**Matching a wanted longitudinal speed of sound within crystals that contain carbon**

Which of 15 crystals that contain carbon has a longitudinal speed of sound of 10.28 km/s, within 0.20 km/s? The longitudinal speed of sound is calculated for one candidate at a time with PBE in VASP. The candidates and their known mean atomic masses are as follows.

| candidate | structure | mean atomic mass (u) |
|---|---|---|
| Ta2NbCN2 | Amm2 | 82.47 |
| HfVCN | P4/mmm | 63.86 |
| ZrNbC2 | P4/mmm | 52.04 |
| TiVC2 | P4/mmm | 30.71 |
| BaTeCNCl | P2_1/m | 65.28 |
| TaVC | P3m1 | 81.30 |
| TiSi4C5 | I-4m2 | 22.03 |
| Si5C7 | P1 | 18.71 |
| SiC3 | P-4m2 | 16.03 |
| TaNbC2 | P-6m2 | 74.47 |
| Ge3C5 | P-43m | 34.74 |
| LiNi3C | Pm-3m | 39.01 |
| TiVC | R3m | 36.94 |
| HfNbC2 | P4/mmm | 73.85 |
| HfSiC2 | P-4m2 | 57.65 |

Previous work on crystals that contain carbon shows that their mean atomic masses and longitudinal speeds of sound mostly move in opposite directions, which guides the selection.

1. The calculation for Ta2NbCN2, the first candidate, gives 6.63 km/s.
2. This is too low, so a crystal with a lower mean atomic mass is next: ZrNbC2, with 52.04 u. It gives 8.48 km/s.
3. Based on a straight line through the last two values, the target lies at a mean atomic mass of approximately 22.43 u. The closest candidate not yet calculated is TiSi4C5, at 22.03 u, and its result is 10.18 km/s.

Its value matches the target of 10.28 km/s within the tolerance, so this is the crystal the search looked for.